Among 8 crystals of space group P-6m2, we look for one whose density comes to 14.262 g/cm³, allowing 0.300 g/cm³ either way. We calculate the density with PET-OMAD-S in UPET 0.3.1, one crystal at a time.

We already know the mean atomic mass of every candidate. It is shown in the table below.

```json
[
  {"candidate": "La2Y2Si3", "mean atomic mass (u)": 77.1},
  {"candidate": "Mg2TeS", "mean atomic mass (u)": 52.1},
  {"candidate": "InAlN2", "mean atomic mass (u)": 42.5},
  {"candidate": "NiPtRu2", "mean atomic mass (u)": 114.0},
  {"candidate": "TiTaRu2", "mean atomic mass (u)": 107.7},
  {"candidate": "TaCrC2", "mean atomic mass (u)": 64.2},
  {"candidate": "Pd2BiAs", "mean atomic mass (u)": 124.2},
  {"candidate": "ZrIn2S2N2", "mean atomic mass (u)": 59.0}
]
```

Let us use what is already known about crystals of space group P-6m2. For these crystals, earlier results show that a higher mean atomic mass mostly comes with a higher density, and this helps us decide which candidate to try.

We start with InAlN2, whose density comes out as 5.612 g/cm³. Too low, so next comes NiPtRu2 with a higher mean atomic mass of 114.0 u, giving 14.407 g/cm³. This falls within the tolerance, so the search is complete after two runs, and this crystal is our answer.